Here's a search for the strain along [110] under uniaxial stress at which TiGa3 (I4/mmm) has a density of 6.77 g/cm³ (tolerance 0.01 g/cm³). All runs are PBE, done in VASP 6.6.1. Runs are limited to -3, -2, -1 and 0 %, and no other settings are available.

Starting at −3 %, the result is 6.85 g/cm³.

The current value is too high, and stretching a crystal usually lowers its density. That makes −1 % the sensible next step. It gave 6.75 g/cm³.

The target lies between the results at −3 % and −1 %, so the next run is at −2 %, in between. It gives 6.80 g/cm³.

So the search ends without a match. The results for −2 % and −1 % bracket 6.77 g/cm³, but both are outside the tolerance. The nearest is −1 % at 6.75 g/cm³, and a linear interpolation suggests the target would be reached at about −1.4 %.

Below is the full list of runs, in the same order as they were carried out.

```
strain (%)	density (g/cm³)
-3	6.85
-1	6.75
-2	6.80
```